# Choice of pressure for a required mean nearest-neighbour distance in Co3PdPt2O6 (C2/m)

This memo tracks a search on Co3PdPt2O6 (C2/m). The pressure is varied until the mean nearest-neighbour distance is 1.913 Å within 0.002 Å. All runs use PET-OMat-S in UPET. Runs are possible at 0, 4, 8 and 16 GPa only.

At 0 GPa, the first calculation gives 1.936 Å. The value so far is too high. Since pressure usually brings the atoms closer together, the next setting is 4 GPa. It gives 1.924 Å.

The last two points, joined by a straight line, hit the target near 7.7 GPa. Next run: 8 GPa. Result: 1.914 Å. That meets the target. 8 GPa gives 1.914 Å. The search took three runs.